Finding a suitable mean nearest-neighbour distance among crystals of space group Cm that contain arsenic

The question was which of 13 crystals of space group Cm that contain arsenic would reach a mean nearest-neighbour distance of 2.91 Å, to within 0.02 Å. To answer it, the mean nearest-neighbour distance was calculated for one candidate after another with PET-OMat-S, using UPET. The table below gives the mean atomic mass of every candidate, which was known before the search.

```
candidate	mean atomic mass (u)
AlIn4Sb2As3	95.45
Bi3As	175.47
Ga4Sb3As	89.89
Al3GaAsP3	39.81
Al2Ga2AsP3	45.16
GaSb2AsP2	75.02
Ba4Zn2Bi2AsP	120.39
TaNb3AsP3	78.44
TaNbSbAs2P	96.07
Al2Ga4As3P3	54.21
GaIn2As2P	80.03
Ga5In2Sb5As2	95.49
Ga3AsP2	57.67
```

The choice was guided by earlier results for crystals of space group Cm that contain arsenic, in which a higher mean atomic mass was mostly found together with a larger mean nearest-neighbour distance.

1. The search began with Ga3AsP2. Its mean nearest-neighbour distance came out as 2.40 Å.
2. This was too low, so a crystal with a higher mean atomic mass was chosen next: Bi3As, whose mean atomic mass was 175.47 u. It gave 2.91 Å.

This crystal was therefore the one sought, found after two runs.